The question here is the pressure at which the shortest interatomic distance of LaBi (rock salt) comes to 3.292 Å, within 0.010 Å. It is answered by calculations with r2SCAN in the unnamed plane-wave code. Calculations can be done at -2, -1, 0, 1.8, 4.2, 9, 18, 30, 45 and 60 GPa and at no other setting.

A first calculation at 30 GPa yields 3.002 Å. It is known that pressure usually brings the atoms closer together. With the current value too low, the search continues at 9 GPa, which yields 3.185 Å. A straight line through the two latest results crosses the target near -3.3 GPa. The closest available setting is -2 GPa, and it yields 3.380 Å. A linear estimate from the last two runs puts the target at about 3.0 GPa. The nearest available setting, 1.8 GPa, gives 3.294 Å. This is within the tolerance, and the search ends.